Among 10 crystals that contain arsenic, a crystal with a formation energy of −0.33 eV/atom (tolerance 0.01 eV/atom) is sought. Candidates are calculated one after the other with LDA using CP2K 2026.2. For each candidate, the mean atomic mass is available in advance, as shown below.

| candidate | structure | mean atomic mass (u) |
|---|---|---|
| CoNiAsP | Pmm2 | 55.9 |
| Zn3Al3Sb2AsSe3 | Cm | 69.4 |
| Al5GaAs6 | Pmm2 | 54.5 |
| Ga3As2P | I-4m2 | 65.0 |
| GaBSbAs | P3m1 | 69.3 |
| AlGaInAs3 | Imm2 | 72.7 |
| Al5As2P3 | I-4m2 | 37.8 |
| AlGaIn2As4 | R3m | 78.3 |
| Al3BAs2P2 | Pmm2 | 37.9 |
| Ga5InSb3As3 | Cm | 87.8 |

Among crystals that contain arsenic, those with a higher mean atomic mass have mostly been found to have a higher formation energy as well. The choice is guided accordingly.

The first candidate is Ga5InSb3As3, and its formation energy comes out as −0.18 eV/atom. Too high a value calls for a lower mean atomic mass, and AlGaIn2As4, with 78.3 u, is calculated next, yielding −0.28 eV/atom. A straight line through the last two results puts the target at a mean atomic mass of about 73.5 u. Of the remaining candidates, AlGaInAs3 comes nearest (72.7 u) and gives −0.33 eV/atom. This is the crystal that was sought, and the search ends after three runs.